Finding the share of Y replaced by Al that gives Y3Sc4N7 (C2/m) a chosen mean nearest-neighbour distance

At which share of Y replaced by Al does the mean nearest-neighbour distance of Y3Sc4N7 (C2/m) reach 2.10 Å, within 0.01 Å? We answer this with calculations using PET-OMAD-S in UPET 0.3.1. Runs can be done at 0, 33.3, 66.7 and 100 %, and at no other setting.

At 0 %, the first run gives 2.27 Å. The result of the first run, made at the edge of the range of settings, was above the target. This leaves settings on one side only. Of these, 66.7 % is run next, with the result 2.15 Å. The linear estimate from the last two runs is about 94 %. At 100 %, the nearest available setting, the result is 2.10 Å. The value is close enough to the target of 2.10 Å, so no further run is needed.